Among 9 crystals that contain magnesium, we seek an elastic constant C11 of 269 GPa, within 8 GPa. Each trial is one SevenNet-l3i5 calculation in SevenNet 0.13.0.

Start from volume per atom, known for each candidate from earlier calculations.

```
candidate    structure  volume per atom (Å³)
Mg3Zn2O5          R-3m                   9.9
MgZnCdS3          P3m1                  23.1
MgZn4O5           R-3m                  10.1
Mg2PbO4         spinel                  12.5
MgZn4Te2Se3        R3m                  26.8
Mg4Ga2O7      P6_3/mmc                  11.6
MgZnAgGe         F-43m                  18.4
Mg3Ag2P2Se      P4/mmm                  18.6
MgGaInO4           R3m                  12.1
```

Use the trend found earlier for crystals that contain magnesium: a larger volume per atom mostly means a lower elastic constant C11.

Candidate 1 is MgGaInO4, which gives 216 GPa.

Since the value is too low, Mg3Zn2O5 follows, its volume per atom being smaller at 9.9 Å³. It yields 273 GPa.

This is the one looked for. It agrees with 269 GPa within the tolerance.